## Tuning the pressure of Mn (fcc) by volume per atom

Here we look for the volume per atom at which the pressure of Mn (fcc) equals −10.0 GPa, within 2.0 GPa, based on revPBE calculations in the unnamed plane-wave code. Runs are available only at the following settings: 10.039, 10.476, 10.912, 10.913 and 11.349 Å³.

The search starts at 10.476 Å³, which gives 12.1 GPa.

The value so far is too high. Since a smaller volume means a higher pressure, the next setting to try is 10.912 Å³, and it gives 0.1 GPa.

A straight line through the last two runs reaches the target at about 11.279 Å³. The nearest available setting is 11.349 Å³, which gives −9.5 GPa.

The result lies within the tolerance, and the search is finished.

Here is the full list of runs, kept in the order in which they were made.

<table>
<tr><th>volume per atom (Å³)</th><th>pressure (GPa)</th></tr>
<tr><td>10.476</td><td>12.1</td></tr>
<tr><td>10.912</td><td>0.1</td></tr>
<tr><td>11.349</td><td>−9.5</td></tr>
</table>